### Determination of the pressure that gives Al3Pd2 (P-3m1) the required density

The question addressed here is which pressure gives Al3Pd2 (P-3m1) a density of 6.58 g/cm³, with a tolerance of 0.02 g/cm³. The answer is obtained from PBEsol calculations in the unnamed code. Runs can be carried out at -2, -1, 0, 0.3, 0.7, 1.5, 3, 5, 7.5 and 10 GPa only.

At 0.3 GPa, the starting point, the calculation returns 6.20 g/cm³.

At this stage the result is too low. It is known that pressure raises the density. The search therefore moves to 1.5 GPa, where the calculated value is 6.25 g/cm³.

The straight line through the two latest results crosses the target at about 9.42 GPa. Accordingly, the next run is made at 10 GPa, the closest available setting. It gives 6.58 g/cm³.

The result matches the target within the tolerance, and the workflow stops after three runs.